SevenNet-l3i5 calculations in SevenNet locate the pressure that gives Cs2CaSnBr6 (P4/mmm) a lattice parameter c of 11.63 Å, within 0.02 Å. The available runs cover 0, 0.5, 1 and 2 GPa and no settings in between.

The search begins at 0 GPa, which gives 11.72 Å.

The current result is too high, and pressure usually shortens the lattice parameters. The search therefore tries 0.5 GPa next and obtains 11.63 Å.

This lies within the tolerance around the target of 11.63 Å, so the search stops after two runs.